This entry searches for the share of N replaced by As at which the maximum zone-centre vibration frequency of InN (wurtzite) is 551.26 cm⁻¹, allowing 8.00 cm⁻¹. r2SCAN calculations in the unnamed plane-wave code supply the values. For reference, the settings that can be run are 0, 33.3, 66.7, 83.3 and 100 %. Values in between cannot be computed directly.

At 66.7 % the result is 496.12 cm⁻¹. That is lower than wanted. A second run at 100 %, to find the direction, gives 221.66 cm⁻¹. The direction was wrong. On the other side, at 0 %, the value is 573.33 cm⁻¹. The target lies between the results at 0 % and 66.7 %, so the next run is at 33.3 %, between them. It gives 531.93 cm⁻¹. The search ends without a match. The target of 551.26 cm⁻¹ lies between the results of 0 % and 33.3 %, which are neighbours among the available settings, yet both fall outside the tolerance. 33.3 % comes closest, at 531.93 cm⁻¹. Interpolating linearly between the two gives about 18 % for the target.

The table below lists all runs described above, in the order in which they were made.

\begin{tabular}{lr}
\hline
share replaced (\%) & max. vibration at Γ (cm⁻¹) \\
\hline
66.7 & 496.12 \\
100 & 221.66 \\
0 & 573.33 \\
33.3 & 531.93 \\
\hline
\end{tabular}